# CrB (I4_1/amd): volume per atom against pressure

We look for the pressure at which CrB (I4_1/amd) has a volume per atom of 7.92 Å³. A deviation of up to 0.02 Å³ is accepted. Each run is an r2SCAN calculation with VASP. The list of possible settings is fixed: 0, 5, 10 and 15 GPa. Runs at other settings are not possible.

Starting point: 0 GPa. This gives 8.22 Å³. The search stands at a value that is too high. It is known that pressure lowers the volume per atom. Following that, the next setting is 10 GPa. It gives 7.98 Å³. The direction was right, but the step was too small. The next run is at 15 GPa, and it gives 7.88 Å³. None of the available settings hits the target of 7.92 Å³. It sits between the results for the adjacent settings 10 GPa and 15 GPa. Both are outside the tolerance. Of the two, 15 GPa is closer, with 7.88 Å³. Linear interpolation reaches the target at about 13.0 GPa.